Using LDA in SIESTA 5.4.2, I calculate the net spin moment per atom of one candidate at a time, looking among 10 films that contain manganese for a value of 0.296 μB within 0.040 μB. Structures had been relaxed with PBEsol prior to these runs. For each candidate, the density of states near the Fermi level is already known from earlier calculations:

| candidate | crystal structure | film | DOS within 0.2 eV of the Fermi level (states/eV per atom) |
|---|---|---|---|
| MnFeNi2(110) | Pmmm | 6.0 Å | 1.319 |
| MnAu4(110) | I4/m | 13.6 Å | 0.407 |
| MnAlGe(100) | P4/nmm | 5.8 Å | 0.797 |
| Mn2Ga5(100) | P4/mbm | 13.0 Å | 0.479 |
| Mn2AlW(110) | Heusler | 4.1 Å | 1.039 |
| MnSi(001) | P2_13 | 6.7 Å | 0.666 |
| MnCoSi(010) | Pnma | 3.6 Å | 0.883 |
| MnFe2Ni3(001) | P2/m | 6.1 Å | 1.287 |
| Ba2TiMnSe6(10-10) | P-3m1 | 18.0 Å | 0.334 |
| MnAlCo2(110) | – | 10 Å, Al at the surface | 1.006 |

Guide for the choice: in earlier results for films that contain manganese, crystals with a higher density of states near the Fermi level have mostly had a larger net spin moment per atom.

My first run is for Mn2Ga5(100). The net spin moment per atom is 0.637 μB.

The result is above the target. Next is Ba2TiMnSe6(10-10), whose density of states near the Fermi level is lower at 0.334 states/eV per atom. It gives 0.277 μB.

That puts it within the tolerance of the target, so this is the crystal sought, found after two runs.